Among 8 crystals of space group P2_1/c that contain nitrogen, we calculate the band gap of one candidate at a time with HSE06+D3 in VASP 6.6.1, looking for one within 0.100 eV of 2.950 eV. Previous calculations provide a starting point: the mean nearest-neighbour distance of each candidate, shown here.

| candidate | mean nearest-neighbour distance (Å) |
|---|---|
| H4CN2O | 1.092 |
| H2C5S2N2 | 1.302 |
| H2C4NO | 1.217 |
| TeH4CN2 | 1.188 |
| H3C4S3N | 1.347 |
| H4SeCN2 | 1.160 |
| H2SeC4N | 1.281 |
| H4CSN2 | 1.141 |

Past results for crystals of space group P2_1/c that contain nitrogen point the way, since a larger mean nearest-neighbour distance in these crystals has mostly come with a smaller band gap. The first candidate is H4CN2O, with a band gap of 6.311 eV. The value lies above the target. A crystal with a larger mean nearest-neighbour distance should help, so H2SeC4N (1.281 Å) is next, giving 3.722 eV. The linear estimate from the last two results is a mean nearest-neighbour distance of about 1.337 Å. That makes H3C4S3N, with 1.347 Å, the nearest remaining match, and it gives 1.274 eV. The last two results, joined by a straight line, reach the target at a mean nearest-neighbour distance of about 1.302 Å. Among the remaining crystals, H2C5S2N2 is nearest with 1.302 Å, giving 2.506 eV. The trail ends here without a match. The pattern in the data points to a mean nearest-neighbour distance somewhere between 1.281 Å and 1.302 Å, but no candidate that is still untested lies in that range. Of the crystals we did try, H2C5S2N2 came nearest, with 2.506 eV.